The target is a band gap of 2.547 eV ± 0.007 eV for K2Se (antifluorite). The required biaxial strain in the (001) plane is found from r2SCAN runs in VASP. Calculations are available only at 0, +1.2, +2.4 and +3.6 %.

We begin at +3.6 % and obtain 2.398 eV. The first run, at an extreme setting, gave a value too low, so only settings on one side remain. +1.2 % is next and gives 2.494 eV. From a straight line through the last two points, the target lies near -0.1 %. The run at 0 %, closest to it, yields 2.542 eV. The result lies within tolerance, so the search stops after three runs.